# Tuning the minimum direct gap of Mg2NF (I4_1/amd) by biaxial strain in the (110) plane

We search for the biaxial strain in the (110) plane at which the minimum direct gap of Mg2NF (I4_1/amd) reaches 3.41 eV within 0.01 eV, computing each run with HSE06@PBE in GPAW. A relaxation with PBEsol precedes these calculations and fixes the structures. Runs are possible only at -2, -1, 0, +1 and +2 %, and the search therefore stays within this set.

The first run, at -2 %, gives 3.70 eV. An extreme setting opens the search, and its result exceeds the target. The remaining candidates therefore all lie on one side. The protocol now runs 0 % and records 3.57 eV. A linear estimate from the last two runs places the target near +2.5 %. We run at +2 %, the closest setting available, and obtain 3.41 eV. At +2 % the value is 3.41 eV, close enough to 3.41 eV. The search takes three runs.